I looked for a crystal among 10 crystals that contain niobium whose formation energy is -0.3350 eV/atom to within 0.0800 eV/atom, computing one at a time with LDA in VASP.

Here are the candidates with their mean nearest-neighbour distance, taken from earlier calculations:

```json
[
  {"candidate": "Li2NbOsS6 (R3)", "mean nearest-neighbour distance (Å)": 2.34},
  {"candidate": "Nb2Al3Pt (P6_3/mmc)", "mean nearest-neighbour distance (Å)": 2.59},
  {"candidate": "NbVO4 (Pmn2_1)", "mean nearest-neighbour distance (Å)": 1.93},
  {"candidate": "Nb8C3N3 (C222)", "mean nearest-neighbour distance (Å)": 2.14},
  {"candidate": "TaNbN2 (P-6)", "mean nearest-neighbour distance (Å)": 2.07},
  {"candidate": "NbMoN2 (P6_3/mmc)", "mean nearest-neighbour distance (Å)": 2.15},
  {"candidate": "SrNbSeO2 (P4/mmm)", "mean nearest-neighbour distance (Å)": 2.30},
  {"candidate": "CaTaNb2O6 (Amm2)", "mean nearest-neighbour distance (Å)": 2.01},
  {"candidate": "TiNbMn2Fe2 (Cmc2_1)", "mean nearest-neighbour distance (Å)": 2.41},
  {"candidate": "Ta2NbCN2 (Amm2)", "mean nearest-neighbour distance (Å)": 2.08}
]
```

For crystals that contain niobium, previous calculations show mean nearest-neighbour distance and formation energy mostly rising together: a larger mean nearest-neighbour distance, a higher formation energy. The choice follows from that.

First up: TaNbN2, giving -1.5749 eV/atom.

Too low. A larger mean nearest-neighbour distance should help, so the next candidate is Li2NbOsS6, with a mean nearest-neighbour distance of 2.34 Å. It gives -0.7771 eV/atom.

Fell short. Next, TiNbMn2Fe2, whose mean nearest-neighbour distance is larger at 2.41 Å, gives -0.3211 eV/atom.

So this one matches -0.3350 eV/atom, and the search ends here.